Search over biaxial strain in the (0001) plane for a wanted band gap of Al2Ga3InN6 (P3m1)

It was to be found at which biaxial strain in the (0001) plane the band gap of Al2Ga3InN6 (P3m1) comes to 0.964 eV, within 0.008 eV. For this, calculations were run with PBE in VASP 6.6.1. Only -2.4, -1.2, 0, +1.2 and +2.4 % are available as settings for these runs.

A first run was made at 0 % and gave 0.905 eV.

Too low a value was obtained, and one run does not show which way to go. A second run at +2.4 % gave 0.963 eV.

The tolerance is met by this value, so the search was concluded.